Finding the biaxial strain in the (0001) plane at which Al4GaP5 (R3m) attains a target band gap

This section determines the biaxial strain in the (0001) plane at which Al4GaP5 (R3m) has a band gap of 1.25 eV, to within 0.01 eV, using PBEsol calculations in ABINIT. Only a fixed set of settings could be run, namely 0, +1, +2 and +3 %.

I began at 0 %, which gave 1.39 eV.

At the extreme setting used first, the result came out too high. This left settings on one side only, and the following run, at +1 %, gave 1.38 eV.

The direction was correct, the distance not. At +2 %, further along, the result was 1.31 eV.

The last two runs, joined by a straight line, point to about +2.9 %. I therefore calculated at +3 % and obtained 1.25 eV.

Since this value lies within the tolerance, no further runs were needed, and the search took four runs in total.